Target: a band gap of 5.716 eV, within 0.200 eV, among 13 crystals of four elements. Calculations run one candidate at a time, with PBE+D3(BJ) in VASP. Structures were relaxed beforehand with PBEsol. The table gives the mean atomic mass of each candidate, known in advance.

```
candidate    structure  mean atomic mass (u)
SiGe8SnC2           Cm                  62.7
LiAgCS3             Cc                  37.2
ZnCdSiO4          Imma                  38.6
CuBiTeO         P4/nmm                 104.0
K2MgZnF6         Fm-3m                  28.2
GaIn2SbAs4         I-4                  90.1
SiGeSn2O8         Pmmm                  38.8
GaInCu2Se4         I-4                  78.4
In8SbAs2P5         R3m                  84.1
La4AlGa3O12        R-3                  49.2
Mg2SiSnN4          I-4                  31.4
K2Be2AsP         P-6m2                  33.7
Ba8P4H2O        I4/mmm                  82.7
```

Among crystals of four elements, a higher mean atomic mass has mostly gone with a smaller band gap in earlier results, so that guides which candidate to try.

A first calculation for Ba8P4H2O gives 0.580 eV. That is below the target, so the next candidate should have a lower mean atomic mass: K2MgZnF6, whose mean atomic mass is 28.2 u. It gives 5.665 eV. This is the crystal sought, and the search ends.